Which of 16 crystals of four elements has a volume per atom of 14.25 Å³, within 0.40 Å³? To find out, we calculate the volume per atom with PBE+U in VASP, one candidate at a time.

Each candidate's mean atomic mass is known in advance, as the table shows:

```
candidate     structure  mean atomic mass (u)
SrYCo4O7             C2                  40.3
Sr2HfVO6            P-1                  50.1
Li3Mn2InO6         C2/m                  28.5
Gd7InFe4Ge12       P4/m                  96.3
RbBa2V3O10       P4/mmm                  42.1
CdNi2GeO5        P4/nmm                  42.5
Al2FeO4F             P1                  24.1
CaV2Mn2O7        Cmc2_1                  30.3
SrFe2Si2O8          P-3                  29.5
CoGe2PbO7          Cmcm                  47.6
ScCoBO4          Pmc2_1                  25.5
CaAlFeO4           Ccc2                  26.7
BaEuPbP2         Cmc2_1                 111.7
Na2FeC2O6           R-3                  20.2
Li5CrFe4O10        R-3m                  23.5
VInCo2O6           Cmcm                  38.0
```

Previous results give us a rule of thumb for crystals of four elements. When their mean atomic mass is higher, their volume per atom is mostly larger too, and this guides the choice. The search begins with Al2FeO4F, giving 11.96 Å³. The result is below the target, so we turn to a crystal with a higher mean atomic mass, namely VInCo2O6 (38.0 u), which gives 14.10 Å³. So this is the crystal we set out to find, and it took two runs to get there.